This section finds the thickness of a film with (11-20) faces giving Mg4Se3S (P-6m2) a band gap of 2.279 eV, within 0.004 eV, using PBEsol calculations in GPAW 26.7.0. Before the property calculations, each structure was relaxed with r2SCAN. The data set contains runs at 4.5, 6.7, 8.9 and 11.1 Å and at no other settings.

The first run, at 4.5 Å, gives 2.639 eV. Result of the first run, at an extreme setting: too high. Settings on one side are therefore excluded, and 6.7 Å is run next. It gives 2.289 eV. The value moved toward the target but did not reach it, so 8.9 Å is tried next. It gives 2.279 eV. The result matches 2.279 eV within the tolerance. The search ends after three runs.